We seek the pressure at which SiGeO4 (Cmmm) has a minimum direct gap of 5.05 eV, within 0.02 eV. The answer comes from GLLB-SC calculations in GPAW. A separate relaxation with PBE gave the crystal structures used here. The calculations can be done at 0, 2, 4, 6 and 8 GPa only.

The search begins at 0 GPa, with a result of 4.92 eV.

The search started from an extreme setting. That run gave a value that was too low. All remaining settings therefore lie on one side. The next choice was 2 GPa, which gave 5.05 eV. This is within the tolerance, and the search ends.